**Selection of a crystal by density from crystals that contain germanium**

The aim is to find which of 9 crystals that contain germanium has a density of 7.97 g/cm³, within 0.20 g/cm³. The density is calculated with SevenNet-l3i5+D3(BJ) in SevenNet, one candidate at a time. The candidates, with their known mean atomic mass:

\begin{tabular}{lrr}
\hline
candidate & structure & mean atomic mass (u) \\
\hline
Hf2NiPtGe2 & P-4m2 & 126.0 \\
Ge3Sn3N8 & Pm & 49.0 \\
Mg2GeO4 & P-3m1 & 26.5 \\
ZrSi4GeN8 & R3m & 27.7 \\
HfSi4GeN8 & Pm & 34.0 \\
Al2SiGeO7 & Cm & 24.2 \\
Y2SiGeO7 & Cm & 35.5 \\
SiGeSn2O8 & Cmmm & 38.8 \\
Sc4GeO8 & C2/m & 29.3 \\
\hline
\end{tabular}

For crystals that contain germanium, earlier results show mean atomic masses and densities rising together in most cases, and the choice of candidates follows this.

Y2SiGeO7 comes first and gives 4.29 g/cm³.

The result is too low. Next is Ge3Sn3N8, whose mean atomic mass is higher (49.0 u), giving 5.57 g/cm³.

This is too low, so a crystal with a higher mean atomic mass is next: Hf2NiPtGe2, at 126.0 u. It gives 11.78 g/cm³.

The search closes without a hit. Its rule and the data so far call for a mean atomic mass in the range 49.0 u to 126.0 u to reach 7.97 g/cm³. No untried candidate lies in that range. The best result, from three runs, was 5.57 g/cm³ for Ge3Sn3N8.